The maximum zone-centre phonon frequency without LO shift of HfSiO4 (I4_1/amd) is to be brought to 1023.2 cm⁻¹, with a tolerance of 1.0 cm⁻¹, by varying the strain along [001] under uniaxial stress. All values are obtained from r2SCAN calculations in the unnamed code. Calculations can be carried out at the following settings only: 0, +0.5, +1 and +1.5 %.

At 0 %, the calculation yields 1026.2 cm⁻¹.

The first run is made at an extreme setting and yields a value that is too high. The remaining settings all lie on one side of it, so +0.5 % is chosen next. The result is 1021.3 cm⁻¹.

The search is ended without success. Although 1023.2 cm⁻¹ is bracketed by the results for 0 % and +0.5 %, both lie outside the tolerance. The best available setting is +0.5 %, with 1021.3 cm⁻¹, while interpolation suggests that the target would be reached at about +0.31 %.